I looked for the pressure at which CaF2 (fluorite) has a minimum direct gap of 10.894 eV, within 0.050 eV. The runs used PBE0@PBE in GPAW. All crystal structures come from an earlier relaxation with PBEsol. Keep in mind that the settings are limited to 0, 5, 10 and 20 GPa.

The first run, at 0 GPa, gave 10.597 eV. Since the first setting sits at the edge of the range and fell short, only one direction is open. I ran 5 GPa next. The result is 10.923 eV. This lies within the tolerance of the target. The search took two runs. Interpolating between runs, exactly 10.894 eV would be reached at about 4.56 GPa.